The question was at which biaxial strain in the (001) plane the mean nearest-neighbour distance of HfSi2GeO8 (I-4m2) would come to 1.691 Å, with a tolerance of 0.001 Å. Calculations with MACE-MPA-0 in MACE were used to answer it. The available settings were -3, -2, -1 and 0 %, and no runs were made at other values.

We started at 0 %, which gave 1.703 Å. Because stretching a crystal usually moves its atoms apart, a value that was too high pointed towards -1 %. The run at -1 % gave 1.697 Å. From the last two runs, a linear estimate placed the target near -2.0 %. We used the closest available setting, -2 %, and obtained 1.691 Å. That result was close enough to 1.691 Å, so the search stopped after three runs.